Question: at which biaxial strain in the (0001) plane does the band gap of BeF2 (P3_121) reach 12.922 eV, within 0.009 eV? Calculations with G0W0@PBE in VASP answer it. Structures come from an earlier relaxation with PBEsol. The only available settings are -0.75, 0, +0.75 and +1.5 %.

A first run at −0.75 % yields 13.003 eV.

Because the first run already sits at the end of the available range and its result is too high, the search continues on the one remaining side with +0.75 %, which yields 12.943 eV.

A straight line through the two latest runs hits the target at about +1.27 %. At +1.5 %, the nearest available setting, the result is 12.897 eV.

Between the neighbouring settings +0.75 % and +1.5 % the result crosses the target 12.922 eV, yet both miss the tolerance. +0.75 % is the closest, at 12.943 eV, and a straight line between the two results meets the target at roughly +1.09 %.